The question is at which share of Pd replaced by Au the lattice parameter a of CaPd2Si2 (Fmmm) comes to 5.98 Å, within 0.01 Å. It is settled by PBE calculations run in CP2K. Possible settings: 0, 25, 50, 75 and 100 % only.

The first run, at 25 %, gives 6.05 Å. Too high. With one point the direction is unknown, so the next run is at 75 %, giving 6.15 Å.

That step went the wrong way. The next run, at 0 % on the other side, gives 5.98 Å. Close enough to 5.98 Å, and the search stops here.

All runs above, in order of execution:

| share replaced (%) | a (Å) |
|---|---|
| 25 | 6.05 |
| 75 | 6.15 |
| 0 | 5.98 |